We want the biaxial strain in the (111) plane at which CsRbPtI6 (F-43m) has a volume per atom of 40.5 Å³, give or take 0.1 Å³. The runs below use r2SCAN in VASP 6.6.1. The choice is limited to -2.4, -1.6, -0.8 and 0 %, so any answer has to be one of those.

Starting at 0 %, the run gives 41.9 Å³. At this point the result is too high. The physics helps here: stretching a crystal usually gives it more volume. So -1.6 % is the sensible next step, and it returns 41.0 Å³.

A straight line through the last two runs reaches the target at about -2.49 %. The nearest available setting is -2.4 %, which gives 40.5 Å³. That meets the target within the tolerance, and the search ends here.